Computational screening of crystals that contain lithium by formation energy

Among 11 crystals that contain lithium, we search for one with a formation energy of −0.36 eV/atom within 0.08 eV/atom. Candidates are computed one by one using PBEsol in VASP. Earlier calculations give the volume per atom of each candidate, as listed below.

| candidate | structure | volume per atom (Å³) |
|---|---|---|
| LiInSe2 | Pna2_1 | 25.9 |
| NaCa2LiSi2H2O8 | P1 | 11.2 |
| Li4InAgGe2 | R-3m | 15.6 |
| Ca3LiRuO6 | R-3c | 11.8 |
| Cs2LiBiCl6 | P4/mmm | 30.9 |
| LiNbSe3 | R-3c | 22.0 |
| LiMgAgTe2 | C2/m | 27.7 |
| Li2W3O9 | P-3m1 | 12.2 |
| Li3HF2 | C2/c | 8.0 |
| LiCuBi2S6 | R3 | 21.0 |
| Li2CdSb | Heusler | 18.8 |

Among crystals that contain lithium, a larger volume per atom has mostly gone with a higher formation energy in earlier results. The choice of candidates follows this trend. For Ca3LiRuO6, the first candidate, the calculated formation energy is −2.37 eV/atom. A larger volume per atom is needed, and LiMgAgTe2 (27.7 Å³) is calculated next, returning −0.33 eV/atom. Matching the target of −0.36 eV/atom, this crystal is the one sought, found after two runs.